At which share of F replaced by Br does RbF (rock salt) reach a longitudinal speed of sound of 3.6 km/s, within 0.1 km/s? This is answered with PBEsol calculations in VASP. Only the settings 0, 25, 75 and 100 % are available for calculation.

A first calculation at 75 % gives 2.7 km/s. This value is too low. One run does not show which way to move, so a second run is made at 100 %. It gives 2.6 km/s. The result moved away from the target. A run on the other side, at 0 %, gives 3.5 km/s. The deviation from 3.6 km/s is within the tolerance. In total, the search took three runs.